This section determines the strain along the line at right angles to a shortest lattice vector under uniaxial stress required for In2SeS (single layer) to reach an ionisation energy of 6.11 eV within 0.01 eV. All runs were performed in SIESTA 5.4.2 at the PBEsol+D3 level. Prior to these calculations, the structures had been relaxed using PBEsol. Runs can be carried out at 0, +1, +2 and +4 % and at no other settings.

At +1 %, the first calculation yielded 6.14 eV.

Being above the target, this value calls for a second run to show which way to go. At 0 %, 6.16 eV was obtained.

Joining the last two results by a straight line puts the target at roughly +2.5 %. At +2 %, the nearest available setting, the result was 6.11 eV.

With this result inside the tolerance, the search was concluded after three runs.